At which pressure does the maximum zone-centre phonon frequency without LO shift of Ca2ZnN2 (I4/mmm) reach 698.45 cm⁻¹, within 3.00 cm⁻¹? Calculations with PBE in SIESTA 5.4.2 answer this. We can run at 0, 4, 8 and 16 GPa and at no other setting.

A first calculation at 0 GPa yields 666.37 cm⁻¹. With the first run at an extreme setting and its value too low, the search can only continue to one side. 4 GPa gives 685.79 cm⁻¹.

A linear estimate from the last two runs puts the target at about 6.6 GPa, so we run the closest setting, 8 GPa, and get 696.69 cm⁻¹. That matches 698.45 cm⁻¹ within tolerance, so the search stops here, after three runs.